Target for this search: a transverse speed of sound of 1.42 km/s, within 0.10 km/s, among 11 crystals of two elements. The candidates are calculated one by one with PBE in SIESTA. From previous calculations, the following values of the volume per atom are known for the candidates.

```
candidate    structure  volume per atom (Å³)
LaP          rock salt                 27.89
BAs        zinc blende                 14.28
InN          rock salt                 13.33
AlW3             Pm-3n                 15.73
AlNi         CsCl type                 12.15
AlAu3       Cu3Au type                 17.30
Ni5Si3            Cmmm                 11.06
BP         zinc blende                 12.00
Ta3Sb            Pm-3n                 18.74
CsBr         CsCl type                 39.68
PbS          rock salt                 27.55
```

Earlier results for crystals of two elements show that those with a larger volume per atom mostly have a lower transverse speed of sound. This trend guides the choice of candidates here.

The search began with Ni5Si3. Its transverse speed of sound came out as 3.22 km/s. The value lies above the target. The next calculation was for Ta3Sb, which has a larger volume per atom (18.74 Å³), and the result was 2.33 km/s. A linear estimate from the last two results placed the target at a volume per atom of about 26.59 Å³. The nearest candidate left was PbS (27.55 Å³), which gave 2.01 km/s. Too high. Following the rule of thumb, LaP was chosen next for its larger volume per atom of 27.89 Å³, and it gave 3.00 km/s. The result for LaP moved away from the target, contrary to the rule of thumb. The volume per atom is evidently not the sole factor. The search continues. As the value is too high, the search moved to a larger volume per atom, choosing CsBr (39.68 Å³). The calculation gave 1.40 km/s. The result matches the target of 1.42 km/s, so this is the crystal that was looked for. The search took five runs.